Step by step: choosing the biaxial strain in the (001) plane for a wanted volume per atom in Ba2SrSn3O9 (P4/mmm)

In this example, the question is at which biaxial strain in the (001) plane the volume per atom of Ba2SrSn3O9 (P4/mmm) reaches 14.339 Å³, within 0.060 Å³. To answer it, we run calculations with PET-MAD-S 1.6+D3(BJ) in UPET. Keep in mind that runs can only be done at the following settings: -3, -1.5, 0, +1.5 and +3 %.

To begin, a run at 0 % yields 13.736 Å³.

So far the value is too low. Since stretching a crystal usually gives it more volume, the next setting should lie on the side this points to, so we try +1.5 %. It gives 14.041 Å³.

From the last two runs, a linear estimate puts the target at roughly +3.0 %. We take +3 %, the nearest available setting, and obtain 14.353 Å³.

At +3 % the result of 14.353 Å³ meets the target, and the search ends after three runs.